This search covers 12 point defects in crystals that contain zirconium. The aim is a defect formation energy of -1.357 eV, within 0.200 eV, calculated with r2SCAN in the unnamed code, one crystal after another. Earlier calculations give the maximum shift of a host atom for each candidate, listed in the table below.

```
candidate   crystal structure                                             defect  max. shift of a host atom (Å)
Zr4O                      R-3                  Zr interstitial, cell of 31 atoms                           0.67
ZrHfTiN3                 P3m1                       Ti vacancy, cell of 23 atoms                           0.11
Ba3Zr2O7               I4/mmm          O vacancy (site 2 of 3), cell of 23 atoms                           0.04
ZrHf3Ti2N6               C2/m                       Ti vacancy, cell of 23 atoms                           0.12
ZrAl2Ga                I4/mmm                Ga-on-Al antisite, cell of 36 atoms                           0.06
ZrHf2MoPb2               Immm                       Zr vacancy, cell of 35 atoms                           0.27
Zr3HfCN3                 Pmmm                  N-on-C antisite, cell of 32 atoms                           0.02
Zr2Al3Au                 R-3m                Al-on-Au antisite, cell of 48 atoms                           0.03
ScZrGa2Ge2               Amm2         Ga vacancy (site 1 of 2), cell of 35 atoms                           0.14
ZrNb3B8                P6/mmm                Zr-on-Nb antisite, cell of 24 atoms                           0.02
ZrHfBe10               P6/mmm  Hf-on-Be antisite (site 2 of 3), cell of 36 atoms                           0.20
ZrFe4P2              P4_2/mnm                       Fe vacancy, cell of 27 atoms                           0.13
```

Among point defects in crystals that contain zirconium, a larger maximum shift of a host atom mostly goes with a higher defect formation energy, according to earlier results. The search uses this to pick candidates.

First candidate: the Ga vacancy in ScZrGa2Ge2. Its defect formation energy comes out at 0.799 eV.

Too high. We pick the N-on-C antisite in Zr3HfCN3 with a smaller maximum shift of a host atom of 0.02 Å and obtain -1.464 eV.

The result meets the target of -1.357 eV, so this crystal is the answer.